For In2Ru (P4/mmm), the share of In replaced by Pb is sought at which the mean nearest-neighbour distance equals 2.759 Å to within 0.006 Å. Each run uses r2SCAN+SOC in the unnamed plane-wave code. The available settings are limited to 0, 25, 50, 75 and 100 %.

The search begins at 0 %, with a result of 2.739 Å. Settings on only one side remain after the first run, at an extreme setting, returned a value that is too low. Running 25 % next gives 2.760 Å. With this result inside the tolerance, the search is complete after two runs. Interpolating between the runs gives about 23.8 % for exactly 2.759 Å.